A search over the thickness of a film with (0001) faces for a chosen electron affinity of HfC (P6_3/mmc)

For HfC (P6_3/mmc), the goal is an electron affinity of 3.603 eV within 0.030 eV, and PBE calculations in ABINIT are used to find the thickness of a film with (0001) faces that achieves it. Runs were possible at 4.6, 7, 9.3 and 11.6 Å and at no other settings, which limits the question to these points.

The search opens with a run at 9.3 Å, which gives 3.517 eV. The result lies below the target, and with only one run the direction is unknown, so a second run follows at 11.6 Å, giving 3.601 eV. That is close enough to the target of 3.603 eV, and the search is complete after two runs.